**Screening crystals that contain carbon for a desired maximum zone-centre phonon frequency without LO shift**

Which of 15 crystals that contain carbon has a maximum zone-centre phonon frequency without LO shift of 2461.9 cm⁻¹, within a tolerance of 60.0 cm⁻¹? To answer this, the maximum zone-centre phonon frequency without LO shift of individual candidates is calculated in turn with PBEsol in GPAW 26.7.0. Previous calculations have established the mean nearest-neighbour distance of each candidate. The table below presents these values.

```
candidate  structure  mean nearest-neighbour distance (Å)
TaSi3C4         P3m1                                 1.92
AlInCO        P6_3mc                                 1.98
Ti3TlC         Pm-3m                                 2.28
SiC             Amm2                                 1.79
VC         rock salt                                 2.06
AlNi3C         Pm-3m                                 2.02
Ge3C             R3m                                 2.13
TiMo2SiC4       P3m1                                 1.97
In2TeC           R3m                                 2.36
NaSeCN           R3m                                 1.69
ReC2        P6_3/mmc                                 2.11
SiCO4         I4_1md                                 1.42
HfNbC2          R-3m                                 2.25
Cr2C       CdI2 type                                 1.94
SiPbC2         P-4m2                                 2.01
```

Earlier results for crystals that contain carbon show that those with a larger mean nearest-neighbour distance mostly have a lower maximum zone-centre phonon frequency without LO shift. This tendency guides the choice of candidates here.

1. The search begins with ReC2, for which the calculation gives 625.5 cm⁻¹.
2. This value is too low, so a crystal with a smaller mean nearest-neighbour distance is considered next: NaSeCN, whose mean nearest-neighbour distance is 1.69 Å. It gives 2028.8 cm⁻¹.
3. The result is below the target, which points to a crystal with a smaller mean nearest-neighbour distance. For SiCO4, with a mean nearest-neighbour distance of 1.42 Å, the value obtained is 2425.1 cm⁻¹.

This crystal is therefore the one that was sought, and the search ends after three runs.